Target: a band gap of 2.07 eV, within 0.09 eV. Candidates: 13 crystals that contain indium. Method: LAK in VASP, one candidate per run. Before these calculations, all structures had been relaxed with r2SCAN.

Known beforehand for all candidates is the mean atomic mass, given here:

| candidate | mean atomic mass (u) |
|---|---|
| YSc3In4N8 (P3m1) | 49.69 |
| In2O3 (R-3c) | 55.53 |
| GaIn5Sb5As (Cm) | 110.63 |
| In4CuAg3 (Pmm2) | 105.80 |
| Al5InP6 (Cm) | 36.30 |
| In4GeBi2Te (I-42m) | 134.68 |
| In2TeS (Fmmm) | 97.32 |
| ScInO3 (R3c) | 41.55 |
| In2Ag3Sn (P4/mmm) | 111.99 |
| GaInAu2O4 (C2/m) | 80.31 |
| Al3GaInSb5 (Cm) | 87.43 |
| ZrTaInC (P-6m2) | 99.75 |
| In2Ni3Sn2 (C2/m) | 91.88 |

Previous results on crystals that contain indium indicate that the band gap is mostly smaller when the mean atomic mass is higher. This trend directs the search.

First, Al3GaInSb5 is calculated. Result: 1.20 eV.

Too low. A crystal with a lower mean atomic mass is chosen, In2O3 (55.53 u), and gives 2.07 eV.

The crystal meets the criterion, so no further candidate is needed. Total: two runs.